We look for the strain along [1-100] under uniaxial stress at which the band gap of ScAlInN3 (P3m1) reaches 1.418 eV, within 0.010 eV, and answer this with LDA calculations in PySCF. At present the workflow accepts just the settings -4.5, -3, -1.5 and 0 %.

We start at 0 % and get 1.575 eV.

At the outermost setting the first run gives a value that is too high. The remaining candidates all lie on one side, and the next run, with -1.5 %, gives 1.526 eV.

A straight line through the last two runs reaches the target at about -4.8 %. The nearest available setting is -4.5 %, and it gives 1.279 eV.

A linear estimate from the last two runs puts the target near -2.8 %. We run the nearest available setting, -3 %, and get 1.417 eV.

The value is close enough to 1.418 eV, so no further runs follow.